This search covers 12 crystals that contain indium. It looks for an effective electron mass of 0.18 mₑ, within 0.01 mₑ. Each run is an LDA calculation in GPAW for a single candidate.

Earlier calculations give the band gap for every candidate. The table lists them.

```
candidate	structure	band gap (eV)
AlGaInAs3	Cm	0.6
AlIn2As3	Imm2	0.3
Al2InSb2As	Imm2	0.6
GaInSe2	P6_3mc	0.4
ScInN2	P3m1	1.6
LiInO2	I4_1/amd	2.1
InAlN2	Cm	1.4
ScAlInN3	P3m1	1.6
GaInS2	R3m	0.9
Al2In2As3P	Pm	0.7
GaInS3	R3c	0.4
YSc3InN5	Cm	0.7
```

Guide for the search: earlier results for crystals that contain indium. In these, the effective electron mass is mostly larger where the band gap is larger.

The search starts with ScAlInN3. The calculated effective electron mass is 0.53 mₑ.

Too high. The next pick is AlIn2As3, whose band gap is smaller, at 0.3 eV. It gives 0.03 mₑ.

Too low. The next pick is GaInS2, whose band gap is larger, at 0.9 eV. It gives 0.15 mₑ.

The last result is too low. A crystal with a larger band gap is next. This is InAlN2, with a band gap of 1.4 eV. It gives 0.18 mₑ.

This crystal is the one sought. The search ends after four runs.